**Locating a crystal with a set maximum zone-centre phonon frequency without LO shift among crystals of three elements**

Calculations with PBEsol in the unnamed code are made for one candidate at a time to find which of 12 crystals of three elements has a maximum zone-centre phonon frequency without LO shift of 152 cm⁻¹ to within 20 cm⁻¹. The volume per atom of each candidate is known from earlier calculations and is listed below.

| candidate | volume per atom (Å³) |
|---|---|
| Cu2PS4 (I-42m) | 18.6 |
| TaNbRu2 (P4mm) | 15.6 |
| ZrHfAl4 (F-43m) | 17.1 |
| Sn5PbSe6 (C2/m) | 26.6 |
| HfTiAl4 (F-43m) | 16.3 |
| GaIn2As3 (P3m1) | 26.4 |
| Sc5GeTe4 (I4/m) | 23.7 |
| SbPO4 (Cmmm) | 10.8 |
| ThNi2H2 (P6/mmm) | 11.0 |
| Ge3SeS2 (Immm) | 19.8 |
| NiPt2Sn (P4/mmm) | 15.0 |
| CaCo2O6 (P-31m) | 11.1 |

The choice of candidates follows a trend seen earlier for crystals of three elements. Where the volume per atom is larger, the maximum zone-centre phonon frequency without LO shift is mostly lower.

First candidate: NiPt2Sn. Calculated maximum zone-centre phonon frequency without LO shift: 199 cm⁻¹.

The result is too high. TaNbRu2, with a larger volume per atom (15.6 Å³), follows and gives 219 cm⁻¹.

Contrary to the guiding rule, TaNbRu2 is further from the target. Other factors besides volume per atom are involved, and the search goes on. Since the result is above target, HfTiAl4 is chosen for its larger volume per atom of 16.3 Å³. It gives 530 cm⁻¹.

HfTiAl4 deviates from the expected trend: its value moved away from the target. Volume per atom alone does not determine the outcome. Continuing. Since the result is above target, Sc5GeTe4 is chosen for its larger volume per atom of 23.7 Å³. It gives 254 cm⁻¹.

Fitting a straight line to the last two results gives a volume per atom near 26.4 Å³. GaIn2As3, with 26.4 Å³, is closest among those left and returns 247 cm⁻¹.

Since the result is above target, Sn5PbSe6 is chosen for its larger volume per atom of 26.6 Å³. It gives 143 cm⁻¹.

This is the crystal that was looked for, and the search ends.